Among 10 crystals that contain gallium, which one has a band gap of 0.248 eV, within 0.030 eV? I find out with optB86b-vdW calculations in VASP, one crystal at a time. The crystal structures come from an earlier relaxation with PBE+D3(BJ). The following table gives the known mean atomic mass of every candidate.

```
candidate           mean atomic mass (u)
GaInTeSe (P-6m2)                    97.8
Ga4Cu4Se5S3 (P3m1)                  64.0
GaAuTeS (R3m)                      106.6
GaInSe2 (P3m1)                      85.6
Ga3InSe2S2 (P3m1)                   68.3
Ga2TeSe (R3m)                       86.5
Ga3InSe4 (P3m1)                     80.0
Ga4Tl4Se5S3 (P3m1)                  99.2
Ga4In4Se5S3 (P3m1)                  76.8
Ga4Se3S (P3m1)                      68.5
```

Among crystals that contain gallium, earlier results show that a higher mean atomic mass mostly comes with a smaller band gap. So I use the mean atomic mass to decide which candidate to try.

My first calculation is for Ga4In4Se5S3, which gives 0.548 eV. This is too high, so I take a crystal with a higher mean atomic mass next: Ga2TeSe, whose mean atomic mass is 86.5 u. It gives 0.247 eV. With this result I have found the crystal I was looking for.